# Locating the pressure at which ZnSn2O3 (Cmm2) reaches a target lattice parameter a

Target: a lattice parameter a of 5.3202 Å for ZnSn2O3 (Cmm2), within 0.0080 Å. Variable: pressure. Method: r2SCAN+D3(BJ) in VASP. The available settings are limited to 0, 3, 6 and 9 GPa.

Run 1 at 0 GPa yields 5.3859 Å.

Pressure usually shortens the lattice parameters. With the value too high, the next run uses 3 GPa and gives 5.3239 Å. The target is 5.3202 Å, and this result is within tolerance. The search ends after two runs.